A search for a wanted mean nearest-neighbour distance among crystals that contain copper

The task is to find, among 13 crystals that contain copper, a crystal with a mean nearest-neighbour distance of 2.80 Å. The tolerance is 0.04 Å. The calculations use PBE+D3(BJ) in GPAW 26.7.0, one candidate at a time. We know the mean atomic mass of each candidate in advance. The table shows these values.

| candidate | structure | mean atomic mass (u) |
|---|---|---|
| CuSbSe2 | Immm | 85.81 |
| YCuS2 | Pnma | 54.14 |
| Cu3AuO8 | Amm2 | 42.97 |
| CuAgF4 | P2_1/c | 41.23 |
| CuSbPCl | P3m1 | 62.93 |
| Cu2WSe2S2 | Fmm2 | 76.14 |
| CuHClF | R3m | 29.75 |
| GaCuI4 | C2/m | 106.81 |
| CuSbI2Cl2 | P3m1 | 85.00 |
| CuI | P3m1 | 95.22 |
| CuSe | P6_3/mmc | 71.26 |
| MgCuPI | R3m | 61.43 |
| MgCuPCl | R3m | 38.57 |

Within crystals that contain copper, crystals with a higher mean atomic mass mostly show a larger mean nearest-neighbour distance. This comes from earlier results. It guides which candidate we try. The search begins with Cu3AuO8, which gives 1.93 Å. This result is too low. A crystal with a higher mean atomic mass is tried next. That is CuI, with a mean atomic mass of 95.22 u. It gives 2.61 Å. The value lies below the target. So the next candidate should have a higher mean atomic mass. We take GaCuI4, whose mean atomic mass is 106.81 u. The result is 2.81 Å. This is within the tolerance of the target. This crystal is the one we were looking for.